Biaxial strain in the (001) plane needed to reach a target volume per atom in NiPd2PtGe4 (Pm)

The task is to find the biaxial strain in the (001) plane at which NiPd2PtGe4 (Pm) has a volume per atom of 14.96 Å³, to within 0.01 Å³. The calculations use LDA in SIESTA. The data set covers the settings -2.4, -1.6, -0.8 and 0 % and no others.

At 0 %, the starting point, the result is 15.06 Å³. Because stretching a crystal usually gives it more volume, a result that is too high tells us which side to search on. The next run uses -0.8 % and gives 14.96 Å³. This is close enough to 14.96 Å³ to stop, after two runs in total.